Which of the crystals of space group P6_3/mmc has the wanted mean nearest-neighbour distance

The question was which of 11 crystals of space group P6_3/mmc reaches a mean nearest-neighbour distance of 2.5788 Å within 0.0300 Å, and we answered it by calculating one candidate at a time with PBEsol in Quantum ESPRESSO. The mean atomic mass, already known for every candidate, is listed below.

\begin{tabular}{lr}
\hline
candidate & mean atomic mass (u) \\
\hline
LaAl3C3 & 36.56 \\
BaHCl & 57.93 \\
ZrTi2C & 49.74 \\
Ag3Sn & 110.58 \\
V3Sn & 67.88 \\
Co & 58.93 \\
NiIrGe & 107.85 \\
BaRuO3 & 57.28 \\
La & 138.91 \\
Au2Pt & 196.34 \\
InAu2 & 169.59 \\
\hline
\end{tabular}

The choice is guided by earlier results for crystals of space group P6_3/mmc, in which a higher mean atomic mass mostly came with a larger mean nearest-neighbour distance.

We started with InAu2, which gives 2.7749 Å.

The result exceeds the target, so the next choice was La, with its lower mean atomic mass of 138.91 u. It gives 3.6321 Å.

The result for La moved away from the target, against the rule of thumb, so the mean atomic mass is clearly not all that counts. We continued the search nonetheless. Since the result is too high, we chose LaAl3C3, whose mean atomic mass is lower at 36.56 u, and obtained 2.1316 Å.

A linear estimate from the last two results points to a mean atomic mass of about 67.06 u. Among those left, V3Sn (67.88 u) is closest, with a result of 2.5781 Å.

The result falls within the tolerance, so this is the crystal the search was looking for.